The target is an ionisation energy of 5.909 eV for MoS2 (P6_3/mmc), within 0.030 eV, and the setting to be found is the number of layers. All runs use PBE+D3(BJ) in VASP. Runs are possible at 1, 2, 3 and 5 layers and at no other setting.

Starting at 2 layers, the calculation gives 5.412 eV. The value is below the target. With only one run it is not yet clear which direction raises it, so the next run is at 5 layers, which gives 5.222 eV. The result moved away from the target. The next run therefore goes to the other side, at 1 layer, and gives 5.890 eV. This is within the tolerance, so the search ends here after three runs.

The table below lists every run described above, in the order in which they were carried out.

| layers | ionisation energy (eV) |
|---|---|
| 2 | 5.412 |
| 5 | 5.222 |
| 1 | 5.890 |